For MoC (WC type), we search for the pressure that yields an entropy at 298 K of 13.70 J/(K·mol of atoms) within 0.04 J/(K·mol of atoms), running PET-OMAD-S calculations in UPET 0.3.1. Runs are available at 0, 2.5, 5 and 10 GPa and at no other settings.

At 0 GPa, the first calculation yields 14.11 J/(K·mol of atoms). With the first run at the edge of the range and its value too high, every remaining candidate lies on one side. The search turns to 2.5 GPa and obtains 13.90 J/(K·mol of atoms).

From the last two runs, a linear estimate gives about 4.9 GPa. The nearest setting we can use is 5 GPa, which yields 13.70 J/(K·mol of atoms). The value now falls within the tolerance, which ends the search after three runs.